This section reports on a search among 12 crystals of four elements for one with a maximum zone-centre phonon frequency without LO shift of 604.70 cm⁻¹, with a tolerance of 20.00 cm⁻¹. Each candidate is calculated in turn with MACE-MPA-0+D3(BJ) in MACE.

Earlier calculations give the following values of the bulk modulus for the candidates.

| candidate | structure | bulk modulus (GPa) |
|---|---|---|
| TiPtSe2S2 | P2/m | 36 |
| Cd2SiGeN4 | I-4 | 159 |
| BeCd2HgTe4 | Pmm2 | 46 |
| In3BiTe5Se | Cm | 37 |
| W3MoTe3Se5 | Pm | 64 |
| Sr2HfPbO6 | P4/m | 139 |
| CsZr2BiO6 | P4/mmm | 156 |
| La2CdSnO6 | P2_1/c | 130 |
| Mg2SiSnO6 | R3 | 166 |
| AlCd2CuTe4 | I-42m | 47 |
| Al2GaIn2As5 | Cm | 70 |
| Mg2CdSeS2 | Cmc2_1 | 53 |

Earlier results for crystals of four elements show that those with a higher bulk modulus mostly have a higher maximum zone-centre phonon frequency without LO shift, and this guides the choice of candidates. The search started from BeCd2HgTe4, for which the calculated maximum zone-centre phonon frequency without LO shift is 452.49 cm⁻¹. The result lies below the target. Accordingly, W3MoTe3Se5 was selected, whose bulk modulus of 64 GPa is higher. Its calculation yielded 310.83 cm⁻¹. The result for W3MoTe3Se5 did not follow the rule of thumb and moved away from the target. The bulk modulus is therefore not the sole determinant, and the search continues. As the value is too low, the search moved to a higher bulk modulus, taking Sr2HfPbO6 (139 GPa). The outcome was 697.11 cm⁻¹. From a linear estimate through the last two points, a bulk modulus of about 121 GPa is expected to meet the target. La2CdSnO6, with 130 GPa, lies closest, and it gave 606.14 cm⁻¹. This crystal meets the requirement, and the search is accordingly closed.